### Locating a prescribed band gap within crystals of space group R-3m that contain nitrogen

Among 15 crystals of space group R-3m that contain nitrogen, one with a band gap of 2.32 eV, within 0.10 eV, is wanted. Calculations with PBE0@PBE in GPAW treat one candidate at a time. The crystal structures had been relaxed beforehand with a different method, r2SCAN.

The table below lists the mean atomic masses of the candidates, which are already known.

| candidate | mean atomic mass (u) |
|---|---|
| NaTaN2 | 58.0 |
| RbTaN2 | 73.6 |
| NaSbN2 | 43.2 |
| SrCN2 | 31.9 |
| CaCN2 | 20.0 |
| LiNbN2 | 32.0 |
| CaSnN2 | 46.7 |
| HfSi5N8 | 30.8 |
| CaGeN2 | 35.2 |
| NaN3 | 16.3 |
| NbAgN2 | 57.2 |
| Si5PbN8 | 32.8 |
| Si5GeN8 | 23.2 |
| NaNbN2 | 36.0 |
| Hf5GeN8 | 76.9 |

Among crystals of space group R-3m that contain nitrogen, a higher mean atomic mass has in earlier results mostly gone together with a smaller band gap. The search draws on this tendency. For CaCN2, the first candidate, the calculation yields 5.57 eV. The result exceeds the target. We therefore turn to RbTaN2, whose mean atomic mass of 73.6 u is higher. Its value is 2.64 eV. This is too high, so a crystal with a higher mean atomic mass comes next. It is Hf5GeN8, with a mean atomic mass of 76.9 u, and it gives 2.37 eV. This meets the target of 2.32 eV within the tolerance. The crystal sought has been found after three runs.